The task is to find the strain along [100] under uniaxial stress at which LiAuIr (Imma) has a mean nearest-neighbour distance of 2.691 Å, give or take 0.002 Å. We use PET-OMat-S in UPET 0.3.1 and try one setting after another. Only -3.6, -2.4, -1.2 and 0 % are available as settings for the runs, and any answer must be chosen from among them.

A first run at -2.4 % gives us 2.658 Å.

Since the result so far is too low and since stretching a crystal usually moves its atoms apart, the sensible next step is -1.2 %. Running it gives 2.674 Å.

A linear estimate from the last two runs points to roughly +0.1 %. The nearest setting we can use is 0 %, which gives 2.690 Å.

The result lies within the tolerance, which means the search is finished. Reaching 2.691 Å took three runs.